## Selecting from crystals of the CsCl type by effective hole mass

Search over 11 crystals of the CsCl type for an effective hole mass of 0.44 mₑ, within 0.03 mₑ. One r2SCAN calculation per candidate, run in VASP 6.6.1.

The table lists the minimum direct gap of each candidate, taken from earlier calculations.

<table>
<tr><th>candidate</th><th>minimum direct gap (eV)</th></tr>
<tr><td>SrO</td><td>3.3</td></tr>
<tr><td>CaSe</td><td>1.2</td></tr>
<tr><td>CsAu</td><td>1.9</td></tr>
<tr><td>CsI</td><td>4.6</td></tr>
<tr><td>RbI</td><td>4.4</td></tr>
<tr><td>TlCl</td><td>2.5</td></tr>
<tr><td>KI</td><td>4.4</td></tr>
<tr><td>SrSe</td><td>1.8</td></tr>
<tr><td>BaSe</td><td>1.8</td></tr>
<tr><td>TlI</td><td>2.5</td></tr>
<tr><td>TlF</td><td>2.2</td></tr>
</table>

The choice of candidates follows a trend seen earlier for crystals of the CsCl type. Those with a larger minimum direct gap mostly have a larger effective hole mass.

The search starts at TlF, which gives an effective hole mass of 0.24 mₑ. Too low. SrO, whose minimum direct gap is 3.3 eV, is larger in minimum direct gap and gives 0.76 mₑ. Too high. TlCl, whose minimum direct gap is 2.5 eV, is smaller in minimum direct gap and gives 0.44 mₑ. This crystal matches the target within the tolerance, which ends the search after three runs.